**On the strain along [110] under uniaxial stress required for a given mean nearest-neighbour distance of TiAl3 (Cu3Au type)**

For TiAl3 (Cu3Au type), the strain along [110] under uniaxial stress is sought at which the mean nearest-neighbour distance comes to 2.725 Å, within 0.006 Å. Each run is a calculation with revTPSS in VASP 6.6.1. The set of settings at which calculations were possible is limited to -3, -2, -1 and 0 %.

A first run is made at 0 %, giving 2.793 Å. The search has so far produced a value that is too high. As stretching a crystal usually moves its atoms apart, the next run is made at −1 %, which returns 2.765 Å. On a linear estimate from the last two points, the target should be reached at roughly −2.4 %. At −2 %, the nearest setting available, the calculation gives 2.737 Å. The direction was correct but the step too small. A further run at −3 % yields 2.709 Å. Between the adjacent settings −3 % and −2 % the result passes the target of 2.725 Å, but neither lies within the tolerance. The nearest result is that of −2 %, namely 2.737 Å. By linear interpolation, the target would be reached at about −2.4 %.